For PbTiO3 (P4mm), we seek the biaxial strain in the (100) plane that brings the electronic permittivity to 7.452, allowing a deviation of 0.020. The values come from VASP calculations with LDA. Calculations are available at 0, +1.2, +2.4 and +3.6 % and at no other settings.

At 0 %, the starting point, the result is 7.609. Too high a value from the first run, made at the end of the available range, leaves only one direction open. The next run therefore uses +2.4 % and gives 7.298. A straight line through the last two runs reaches the target at about +1.2 %. The nearest available setting is +1.2 %, which gives 7.456. This lies within the tolerance of the target, and the search ends after three runs.